Search over share of Hf replaced by Nb for HfN (rock salt): the mean nearest-neighbour distance should come to 2.217 Å within 0.003 Å. Calculations: PBEsol, Quantum ESPRESSO. Calculations can be done at 0, 25, 50, 75 and 100 % only.

First run at 0 %: 2.248 Å. With the first run at one end of the range and its value too high, there is only one direction left to search. 50 % comes next and yields 2.218 Å. This is within the tolerance, so the search ends.